**Finding the share of Ti replaced by Pb at which Ti2CN (Pmmn) reaches a chosen lattice parameter a**

The aim here is to find the share of Ti replaced by Pb at which the lattice parameter a of Ti2CN (Pmmn) reaches 2.9964 Å, within 0.0080 Å. This is done with calculations using PBEsol in the unnamed plane-wave code. Only a fixed set of settings is available for the runs, namely 0, 6.25, 12.5 and 25 %.

The first run, at 6.25 %, gives 3.0386 Å.

Because the result is too high and the direction is not yet known, a second run is made at 0 %. This gives 3.0015 Å. This is within the tolerance of the target, so the search ends here.